### Search among crystals of four elements for a given minimum direct gap

The aim is to find which of 12 crystals of four elements has a minimum direct gap of 3.20 eV, within 0.06 eV. The minimum direct gap is calculated with PBE+D3(BJ) in CP2K, one candidate at a time. The crystal structures were relaxed beforehand with PBE.

For all candidates, the mean atomic mass is known beforehand:

```
candidate            mean atomic mass (u)
SiGe2SnO8 (Pmmm)                     35.0
Al3Ga2AsP4 (R3m)                     41.9
Na2Ag2TeO (Cmm2)                     67.6
Ga2Cd3SnO8 (Cm)                      51.7
BaCdSbF (P4/nmm)                     97.6
AlGa3In3P7 (R3m)                     57.0
Mg4SiSnO8 (F-43m)                    26.6
Al2InAs2P (Imm2)                     58.3
Cs2Zn3SeN2 (P6/mmm)                  71.1
Al8GaInAs10 (Cm)                     57.5
MgCdSn2O6 (R3)                       47.0
Al2Ga2InAs5 (Cm)                     68.3
```

Among crystals of four elements, a higher mean atomic mass has mostly gone with a smaller minimum direct gap in earlier results. The search uses this as a guide.

1. The minimum direct gap of Na2Ag2TeO, the first candidate, comes out as 1.71 eV.
2. Too low, so we move to a lower mean atomic mass: SiGe2SnO8, with 35.0 u, gives 1.33 eV.
3. With SiGe2SnO8, the result moved away from the target despite its mean atomic mass. The mean atomic mass is thus only a partial guide, and the search proceeds. To raise the result, Mg4SiSnO8 is chosen for its lower mean atomic mass of 26.6 u. It gives 3.17 eV.

The result is within tolerance, and the search ends with this crystal after three runs.